## Searching over strain along [1-100] under uniaxial stress for a target minimum direct gap in Ga2SeS (P-6m2)

Here we search for one setting. What strain along [1-100] under uniaxial stress brings the minimum direct gap of Ga2SeS (P-6m2) to 1.868 eV? We accept any result within 0.020 eV. The runs use GPAW with HSE06@PBE. The structures used here were not relaxed with the same method. They had been relaxed with PBE+D3(BJ) first. We can only run the calculation at a fixed set of settings. These are -2, -1, 0, +1 and +2 %.

We start at +1 %. The result is 1.717 eV. The value is below the target. With a single point we cannot yet see the direction. We try 0 %. The result is 1.818 eV. That step helped, but not enough. We take the next one in the same direction, to −1 %. It returns 1.913 eV. So the available settings are not fine enough. The target of 1.868 eV falls between the results for −1 % and 0 %, two neighbours, and both miss. The closer result is for −1 %: 1.913 eV. A linear estimate places the target at about −0.5 %.